Target: a density of 4.56 g/cm³, within 0.30 g/cm³. Candidates: 9 crystals that contain oxygen. Method: rVV10 in the unnamed plane-wave code, one calculation per candidate.

Here is the mean atomic mass of every candidate, which is known beforehand.

```
candidate    structure  mean atomic mass (u)
HfPdPbO4          I4mm                 79.44
CoCuH4O4           P-1                 19.05
H5C5N3O            P-1                  8.79
HfTiO6              Pm                 40.29
ZnSiGe2O5         P3m1                 35.41
ReMo3O12            Pm                 41.63
CdPbO2          P4/mmm                 87.90
H2SeC10O2F4        P-1                 16.27
MgZrGe2O5         P3m1                 37.86
```

For crystals that contain oxygen, earlier data suggest the mean atomic mass and the density mostly rise together: a higher mean atomic mass usually means a higher density. This steers the search. We start with HfPdPbO4. Its density comes out at 9.21 g/cm³. The result is above the target. Moving to a lower mean atomic mass, we try ZnSiGe2O5 (35.41 u), which gives 4.41 g/cm³. That is a match, which ends the search after two runs.